**Finding the biaxial strain in the (001) plane that gives ZrHf2TiO8 (C2/m) the wanted density**

At which biaxial strain in the (001) plane does the density of ZrHf2TiO8 (C2/m) reach 7.125 g/cm³, within 0.005 g/cm³? We answer this with calculations using r2SCAN in VASP. One practical point before we go on: calculations can be done only at 0, +0.5, +1 and +1.5 %.

The calculation at 0 % comes first and gives 7.191 g/cm³. So far the value is too high. Here some physics helps: stretching a crystal usually lowers its density. Following that, we try +1 % and get 7.136 g/cm³. That was the right direction, but we are still short of the target. Going on to +1.5 % gives 7.109 g/cm³. Neither +1 % nor +1.5 % gets within the tolerance, even though the target of 7.125 g/cm³ lies between their results and no setting lies between them. We take +1 % as the closest, with 7.136 g/cm³. For a rough idea, a straight line between the two results meets the target at about +1.20 %.